There are 11 crystals that contain scandium to choose from. The aim is a bulk modulus of 146.8 GPa, within 5.0 GPa. Candidates are calculated one after the other with MACE-MPA-0 in MACE 0.3.16. Earlier calculations give the mean nearest-neighbour distance for every candidate. The following table lists them.

<table>
<tr><th>candidate</th><th>mean nearest-neighbour distance (Å)</th></tr>
<tr><td>LuSc3O6 (R3)</td><td>2.0885</td></tr>
<tr><td>YScSb (P4/nmm)</td><td>3.0921</td></tr>
<tr><td>LaScTa2Se8 (Cm)</td><td>2.5498</td></tr>
<tr><td>BaScSiGe (Amm2)</td><td>2.7922</td></tr>
<tr><td>ScNiSb (half-Heusler)</td><td>2.6455</td></tr>
<tr><td>YSc2AlN4 (P1)</td><td>2.1138</td></tr>
<tr><td>ScAl2GaSe6 (R3)</td><td>2.5610</td></tr>
<tr><td>ScAl2InN4 (I-4)</td><td>1.9674</td></tr>
<tr><td>Sc3CuTeSeS3 (P-6)</td><td>2.3970</td></tr>
<tr><td>Sc3AlO6 (R3)</td><td>1.9901</td></tr>
<tr><td>ScVGe4 (F222)</td><td>2.6816</td></tr>
</table>

For crystals that contain scandium, earlier results indicate that the mean nearest-neighbour distance and the bulk modulus tend to move in opposite directions. This informs which candidate to try.

The first candidate is Sc3AlO6. Its bulk modulus comes out as 177.8 GPa. This is too high. The next candidate should have a larger mean nearest-neighbour distance. We take YSc2AlN4, with a mean nearest-neighbour distance of 2.1138 Å. It gives 147.2 GPa. This crystal meets the requirement, and the search ends.